At which biaxial strain in the (0001) plane does the volume per atom of ZnS (wurtzite) reach 19.03 Å³, within 0.03 Å³? This is answered with PET-OMAD-S calculations in UPET. The accessible settings are limited to -0.75, 0, +0.75 and +1.5 %, and no intermediate values can be run.

The search starts at 0 %, which gives 19.23 Å³.

It is known that stretching a crystal usually gives it more volume. With the current value too high, the search moves to -0.75 %, and the run returns 19.02 Å³.

Here the result falls within the tolerance, which concludes the search.

For exactly 19.03 Å³, interpolation between runs gives about -0.714 %.